At which share of Al replaced by Si does the density of AlRu (CsCl type) reach 8.07 g/cm³, within 0.03 g/cm³? This is determined by calculations with PET-OMAD-S in UPET. No settings other than 0, 25, 50, 75 and 100 % were considered in the calculations.

The search is started at 50 %, where 8.49 g/cm³ is obtained. As the value is too high and a single run gives no direction, a further run at 25 % is required. It gives 8.30 g/cm³. The last step did not go far enough, although in the right direction. The next run is made at 0 %, yielding 8.08 g/cm³. The target 8.07 g/cm³ is thereby reached within the tolerance, and no further runs were made.